**Dependence of the ionisation energy of B2PN (P3m1) on thickness of a film with (11-20) faces**

A target ionisation energy of 5.0 eV, with a tolerance of 0.1 eV, is set for B2PN (P3m1). The required thickness of a film with (11-20) faces is located by calculations with HSE06@PBE in GPAW. The geometries used here were obtained from an earlier relaxation with PBEsol. Runs are possible only at the following settings: 4.3, 5.8, 7.2 and 8.6 Å.

The first run, at 7.2 Å, gives 5.2 eV. The value exceeds the target. Since the direction is not known from a single run, a second run is made at 5.8 Å, giving 5.7 eV. The direction of the last step was incorrect. A run on the opposite side, at 8.6 Å, gives 5.0 eV. The result is close enough to 5.0 eV, so the search is ended. In total, three runs were made.